# Biaxial strain in the (111) plane as a means to set the in-plane stress of BaSnO3 (cubic perovskite)

For BaSnO3 (cubic perovskite), the in-plane stress is to reach -3.326 GPa, within 0.600 GPa. The biaxial strain in the (111) plane needed for this is found with PET-OMAD-S calculations in UPET. The calculations cover only the settings -2, -1, +1 and +2 %.

A first run is made at -2 %. The result is -6.445 GPa. So far the value is too low. It is known that more stretching needs more tensile stress. The search therefore moves to +1 %, which gives 2.888 GPa.

A straight line through the last two runs reaches the target at about -1.0 %. The nearest setting available is -1 %. It gives -3.129 GPa. This meets the target of -3.326 GPa within the tolerance. The search is complete.